Screening of crystals that contain zirconium for a target transverse speed of sound

Which of 15 crystals that contain zirconium has a transverse speed of sound of 4.06 km/s within 0.09 km/s? To answer this, candidates were calculated one after another using PET-OMat-S as implemented in UPET.

The table below gives the volume per atom of each candidate, taken from earlier calculations.

| candidate | structure | volume per atom (Å³) |
|---|---|---|
| ZrRuSb | P31m | 19.35 |
| Zr2TaP3 | I4/mmm | 17.66 |
| Zr3Hf3AlSn | R-3 | 21.51 |
| Zr2HfVN4 | Pmm2 | 11.34 |
| Zr2Ti2Si5Ge3 | C2 | 16.22 |
| ZrTa4N5 | P-6m2 | 11.19 |
| ZrCu2PbTe4 | Pm | 27.99 |
| ScZrHf2 | Pmm2 | 22.91 |
| ZrVN2 | Imm2 | 10.59 |
| ZrHf4N5 | Immm | 11.75 |
| Zr2Nb2WC5 | R-3m | 11.83 |
| ZrZnAl2N4 | Pm | 12.26 |
| ZrHf3N4 | C2/m | 11.78 |
| ZrCo6Si5Ge | P6mm | 12.24 |
| ZrNb6N7 | R-3m | 11.22 |

Previous results for crystals that contain zirconium show a general tendency for the transverse speed of sound to be lower when the volume per atom is larger, and candidates were chosen with this in mind. The first candidate is ZrRuSb, for which the transverse speed of sound comes out at 2.46 km/s. The result is under the target, so we moved to ZrVN2, a crystal with a smaller volume per atom (10.59 Å³). Its value is 4.79 km/s. A straight line through the last two results puts the target at a volume per atom of about 13.33 Å³. Of the remaining candidates, ZrZnAl2N4 comes closest (12.26 Å³), and it gives 4.03 km/s. The search thus ends with this crystal, whose value agrees with the target of 4.06 km/s within the tolerance.